The goal is a band gap of 2.70 eV, within 0.20 eV, found among 16 crystals with the zinc-blende structure. The band gap of each candidate is calculated in turn with mBJ in VASP 6.6.1. The geometries used here had been relaxed with PBEsol first. The candidates and their known mean atomic mass are as follows.

| candidate | mean atomic mass (u) |
|---|---|
| BN | 12.41 |
| AlSb | 74.37 |
| AlP | 28.98 |
| HgS | 116.33 |
| HgTe | 164.09 |
| BeSe | 43.99 |
| AlAs | 50.95 |
| MgSe | 51.64 |
| SiGe | 50.36 |
| ZnS | 48.72 |
| BeTe | 68.31 |
| MgO | 20.15 |
| AlN | 20.49 |
| GaN | 41.87 |
| BP | 20.89 |
| ZnO | 40.69 |

Among crystals with the zinc-blende structure, a higher mean atomic mass has mostly gone with a smaller band gap in earlier results. That guides the choice here.

1. For HgS, the first candidate, the calculation gives 0.67 eV.
2. The result is too low. We move to BeTe, whose mean atomic mass is lower at 68.31 u, and get 2.64 eV.

This is the crystal we were looking for, so the search stops here.